This section determines the pressure at which the volume per atom of SiGeSn2 (P3m1) reaches 27.888 Å³, within 0.100 Å³, using PET-OMat-S calculations in UPET 0.3.1. Calculations are available only at the settings 0, 1.5, 3 and 4.5 GPa.

Starting at 0 GPa, the calculation returns 28.983 Å³. The value obtained so far is too high. Since pressure lowers the volume per atom, the next run uses 1.5 GPa, which gives 28.179 Å³. The value moved toward the target without reaching it, and the search continues further at 3 GPa, which gives 27.471 Å³. The search ends without a setting that satisfies the tolerance. The results for 1.5 GPa and 3 GPa, adjacent among the available settings, bracket the target of 27.888 Å³ without falling within the tolerance of it. The closest result is 28.179 Å³, obtained with 1.5 GPa. A straight line between the two results meets the target near 2.1 GPa.